Finding the biaxial strain in the (001) plane that gives Zn2CdHgTe4 (Cm) a chosen minimum direct gap

For Zn2CdHgTe4 (Cm), we look for the biaxial strain in the (001) plane that gives a minimum direct gap of 0.314 eV (within 0.005 eV). Calculations with PBEsol in Quantum ESPRESSO will tell us. Runs are possible at -1, -0.5, 0, +0.5 and +1 %, and at no other setting.

We start at 0 %. The result is 0.354 eV.
Too high. We need a second point to see which way the value moves. At -1 % it is 0.363 eV.
That moved us away from the target. We turn around and try +0.5 %. The result is 0.312 eV.
This is close enough to the target of 0.314 eV. We stop here.
We can go one step further on paper. Interpolating between runs, 0.314 eV exactly would come at about +0.476 %.